**Finding the biaxial strain in the (10-10) plane at which GaIn2N3 (P-3m1) reaches a given maximum zone-centre phonon frequency without LO shift**

For GaIn2N3 (P-3m1), the maximum zone-centre phonon frequency without LO shift depends on the biaxial strain in the (10-10) plane. The aim is a maximum zone-centre phonon frequency without LO shift of 523.7 cm⁻¹, within 0.4 cm⁻¹. We calculate it with PET-OMAD-S in UPET. The choice of setting is limited. A run can be made at 0, +0.75, +1.5 and +2.25 % only.

At +2.25 %, the starting point, the value is 522.8 cm⁻¹.

The value from the first run is too low. That run used the outermost setting, so nothing lies further in that direction. We therefore turn to +0.75 %, and obtain 532.0 cm⁻¹.

Since the target falls between the values at +0.75 % and +2.25 %, the next setting is +1.5 %. It yields 525.0 cm⁻¹.

Neither +1.5 % nor +2.25 % gives a result within the tolerance, although the target of 523.7 cm⁻¹ lies between them. No other setting lies in between. The closest result is 522.8 cm⁻¹, from +2.25 %. A straight line between the two points meets the target near +1.94 %.